The question is which of 12 crystals that contain phosphorus has a band gap of 0.75 eV, within 0.07 eV. The band gap is calculated for one candidate at a time with r2SCAN+D3(BJ) in GPAW 26.7.0. The calculations were done on structures that had previously been relaxed with r2SCAN. The mean atomic mass is already known for each candidate and is listed below.

```
candidate,structure,mean atomic mass (u)
In4SbAsP2,P-4m2,89.7
In2AsP,P-4m2,83.9
Al5As2P3,C2,37.8
Al6GaBP8,P1,30.6
In6SbAs3P2,P3m1,91.4
B6AsP5,Cm,24.6
Ga6AsP5,Cm,54.0
Al6AsP5,Cm,32.6
GaInSbP,P4mm,84.3
Al2InAsP2,Cm,50.9
Al2PN,Pmc2_1,24.7
AlGa3InAs3P2,Cm,63.8
```

Previous calculations on crystals that contain phosphorus mostly show a smaller band gap for those with a higher mean atomic mass. The search was guided accordingly.

Al5As2P3 is calculated first, and its band gap comes out as 1.84 eV.

Since the value is too high, a higher mean atomic mass is looked for. In2AsP (83.9 u) is chosen and gives 0.51 eV.

The value lies below the target, and a candidate with a lower mean atomic mass is taken: AlGa3InAs3P2 (63.8 u), which gives 1.44 eV.

Search outcome: no match. According to the guiding rule and the values computed so far, the wanted crystal should have a mean atomic mass in the range 63.8 u to 83.9 u. No candidate left untested falls within this range. The closest value, 0.51 eV, was given by In2AsP.